Screening crystals of three elements for a chosen maximum zone-centre phonon frequency without LO shift

Question: which of the 11 crystals of three elements has a maximum zone-centre phonon frequency without LO shift of 843.0 cm⁻¹, within 10.0 cm⁻¹? I calculate the maximum zone-centre phonon frequency without LO shift with rigid-ion Morse in LAMMPS, one candidate at a time. For each candidate the mean nearest-neighbour distance is already known from earlier calculations, as follows.

| candidate | structure | mean nearest-neighbour distance (Å) |
|---|---|---|
| ScFeO3 | R32 | 2.0127 |
| MnZnO2 | Pmc2_1 | 1.9871 |
| CaZn5O6 | R3 | 1.9806 |
| SnSiO4 | Fmmm | 1.7088 |
| Li6ZnO4 | P4_2/nmc | 1.9667 |
| ScAlO3 | cubic perovskite | 1.9917 |
| ZrGeO4 | Pmn2_1 | 1.9352 |
| Si3GeO8 | C2 | 1.6061 |
| Cr3FeO6 | R3 | 1.9330 |
| ZrGeO4 | Pmmn | 1.9509 |
| Zr2GeO6 | C222 | 1.8450 |

I go by a trend from earlier results for crystals of three elements: the ones with a larger mean nearest-neighbour distance mostly have a lower maximum zone-centre phonon frequency without LO shift.

1. Run 1 is Li6ZnO4, giving 736.2 cm⁻¹.
2. The result is too low. Next is Zr2GeO6, with a mean nearest-neighbour distance of 1.8450 Å, which is smaller. It gives 1044.2 cm⁻¹.
3. The linear estimate from the last two results is a mean nearest-neighbour distance of roughly 1.9245 Å. The closest remaining candidate is Cr3FeO6, at 1.9330 Å. Result: 849.6 cm⁻¹.

This is the crystal sought. Search finished after three runs.